Which of 9 crystals that contain aluminium has a band gap of 1.583 eV, within 0.060 eV? You calculate the band gap for one candidate at a time with HSE06 in VASP. All calculations use geometries relaxed beforehand with PBEsol. The mean atomic mass is known for all candidates and appears in the following table.

| candidate | structure | mean atomic mass (u) |
|---|---|---|
| Al3In2As4P | Imm2 | 64.1 |
| Al4Sb3P | P-43m | 63.0 |
| AlGaIn4As2P4 | C222 | 69.1 |
| Sc2Al2GaInN6 | C2 | 34.4 |
| Al2GaP3 | Cm | 36.1 |
| AlAs | wurtzite | 51.0 |
| Al4Ga3In3Sb10 | Pm | 94.0 |
| TaAlO4 | P2/c | 45.3 |
| Al2HgS4 | spinel | 54.7 |

Earlier results for crystals that contain aluminium show that a higher mean atomic mass mostly goes with a smaller band gap. We use this to choose the next candidate. First you compute TaAlO4 and get 5.226 eV. Too high, so you choose AlGaIn4As2P4, whose mean atomic mass is higher at 69.1 u. The calculation gives 1.552 eV. That matches the target of 1.583 eV, and the search ends after two runs.